Density of Al2CuAg (P2/m) as a function of biaxial strain in the (001) plane

For Al2CuAg (P2/m), which biaxial strain in the (001) plane gives a density of 6.013 g/cm³? Within 0.009 g/cm³ is close enough. Calculations with PBE in the unnamed code will tell. We can only run the calculations at -2.4, -1.2, 0, +1.2 and +2.4 %.

A first calculation at 0 % gives 6.077 g/cm³. So far the value is too high. Since stretching a crystal usually lowers its density, the search moves to +2.4 %. The result is 5.952 g/cm³. A straight line through the last two runs reaches the target at about +1.2 %. The nearest setting available is +1.2 %. It gives 6.017 g/cm³. The target is met, so the search finishes.